Which share of Te replaced by Se gives Ag2HgSiTe3O (Cm) a lattice parameter c of 6.9059 Å, within 0.0080 Å, is the question here, and calculations with SevenNet-0 in SevenNet 0.13.0 settle it. Runs are available at 0, 33.3, 66.7 and 100 % and at no other settings.

Starting at 0 %, we find 7.0604 Å. With the first run at the edge of the range and its value too high, every remaining candidate lies on one side. The search turns to 33.3 % and obtains 7.0272 Å. The last step helps but does not reach the target. Moving on to 100 % yields 6.9099 Å. This meets the target of 6.9059 Å within the tolerance, so no further runs are needed.